## Tuning the mean nearest-neighbour distance of AlB4PN4 (R3m) by biaxial strain in the (0001) plane

I want the biaxial strain in the (0001) plane at which the mean nearest-neighbour distance of AlB4PN4 (R3m) reaches 1.6350 Å, within 0.0006 Å. I calculate it with PBE in VASP. Only -0.75, 0, +0.75 and +1.5 % can be computed, so I stay with those.

I start at 0 %. It gives 1.6314 Å. So far the result is too low. I know that stretching a crystal usually moves its atoms apart. That points to +1.5 %, and there I got 1.6387 Å.

A straight line through the last two runs reaches the target at about +0.74 %. The nearest setting available is +0.75 %, which gives 1.6350 Å. This result is within the tolerance, so no further runs are needed.